Task: find the pressure that brings the minimum direct gap of Al2B3PN4 (Cm) to 0.94 eV (tolerance 0.03 eV). Method: rev-vdW-DF2, program: Quantum ESPRESSO 7.5. Only the following settings are available for calculation: 0, 1.5, 3, 4.5 and 6 GPa.

Starting at 0 GPa gives 1.22 eV. The first run used a setting at one end of the range, and its value was too high. Only settings on one side remain, so the next run uses 3 GPa. It gives 0.95 eV. The deviation from the target 0.94 eV is within the tolerance. The search ends here.